**Dependence of the volume per atom of K5CuSb2 (R-3m) on biaxial strain in the (0001) plane**

For K5CuSb2 (R-3m), the biaxial strain in the (0001) plane is sought at which the volume per atom equals 38.3 Å³ within 0.2 Å³. All runs use PET-OMat-S in UPET. The data cover the settings -2.4, -1.2, 0, +1.2 and +2.4 % and no others.

The first run, at -1.2 %, gives 36.0 Å³. Given that stretching a crystal usually gives it more volume, and that the present result is too low, the search continues with 0 %. The value there is 36.8 Å³. A straight line through the last two runs reaches the target at about +2.3 %. The nearest available setting is +2.4 %, which gives 38.4 Å³. With that, the result lies within the tolerance, and the search stops after three runs.